I search for the strain along [100] under uniaxial stress that gives W3MoO12 (Amm2) a volume per atom of 14.00 Å³ (tolerance 0.01 Å³), calculating with PET-MAD-S 1.6 in UPET. My calculations are restricted to -3, -2, -1 and 0 %, so the answer has to come from those runs.

The first setting I try is -1 %. Result: 13.96 Å³. The last result is too low, and stretching a crystal usually gives it more volume. I therefore chose 0 % as the next setting. Result: 14.00 Å³. That is within the tolerance, so I stop here after two runs.